Goal: find the biaxial strain in the (0001) plane at which the volume per atom of WMo2 (CdI2 type) reaches 15.70 Å³, within 0.03 Å³. We run PBEsol calculations in VASP. The only settings we can calculate are 0, +1.2, +2.4 and +3.6 %.

The run at 0 % gives 15.49 Å³. The value so far is too low. Since stretching a crystal usually gives it more volume, the next run moves to +2.4 %, which gives 15.90 Å³. We fit a straight line to the last two runs, which hits the target near +1.2 %. The run at +1.2 %, closest to that, gives 15.69 Å³. The value is close enough to 15.70 Å³, so the search closes after three runs.